## Which biaxial strain in the (111) plane gives TiC (rock salt) the wanted maximum zone-centre phonon frequency without LO shift

This search looks for the biaxial strain in the (111) plane at which the maximum zone-centre phonon frequency without LO shift of TiC (rock salt) comes to 442.8 cm⁻¹, within 1.0 cm⁻¹, using PET-OMat-S in UPET. Only the settings 0, +1, +2 and +3 % are available for runs.

The first run, at 0 %, gives 465.6 cm⁻¹. The first run uses a setting at the end of the available range and gives a value that is too high. Only settings on one side remain, so the next run uses +2 %, which gives 447.3 cm⁻¹. Continuing in the same direction, we run at +3 %, which returns 442.6 cm⁻¹. The target of 442.8 cm⁻¹ is met within the tolerance, so no further run is needed. By interpolation, the runs give about +2.96 % as the setting for exactly 442.8 cm⁻¹.